The net spin moment per atom of 16 films with (010) faces is calculated one candidate after another with r2SCAN in the unnamed plane-wave code, until one is within 0.1 μB of 2.8 μB. All structures used here had previously been relaxed with PBE. Earlier calculations provide the density of states near the Fermi level for all candidates, as listed below.

```
candidate          crystal structure                     film  DOS within 0.2 eV of the Fermi level (states/eV per atom)
MnFe3(010)                      Cmmm                    4.0 Å                                                        1.3
TiVO4(010)                      Cmmm                   13.1 Å                                                        0.3
VNi2Pd2Si2Ge(010)                  –   12 Å, V at the surface                                                        0.5
Fe3Co(010)                         –   8 Å, Co at the surface                                                        0.7
Fe6CoPd(010)                       –   8 Å, Pd at the surface                                                        0.7
Mn2Fe3B5(010)                      –   7 Å, Mn at the surface                                                        0.4
GdScSi2(010)                    Amm2                    8.3 Å                                                        0.6
Zr2VCoH6(010)                   Amm2                    3.6 Å                                                        0.4
ZrHf2TiSi4(010)                    –  11 Å, Ti at the surface                                                        0.5
Fe2CoPt(010)                    Immm                    8.5 Å                                                        0.7
Li2CrO3(010)                      Cc                   12.7 Å                                                        0.3
MnFe6Co(010)                       –   8 Å, Mn at the surface                                                        0.8
FeB(010)                        Pnma                    8.8 Å                                                        0.5
TiRuO4(010)                     Cmmm                    6.7 Å                                                        0.1
TiAl2CoPt2(010)                 Amm2                    3.9 Å                                                        0.7
Fe3CoNiPt(010)                  Amm2                    7.4 Å                                                        0.9
```

Among films with (010) faces, a higher density of states near the Fermi level has mostly gone together with a larger net spin moment per atom in earlier results, and the choice was made accordingly.

1. The search begins with VNi2Pd2Si2Ge(010), which gives 0.4 μB.
2. Too low a value calls for a higher density of states near the Fermi level. The next candidate, MnFe3(010) with 1.3 states/eV per atom, gives 2.7 μB.

The search ends here, as this crystal fits the target. In total, two runs were made.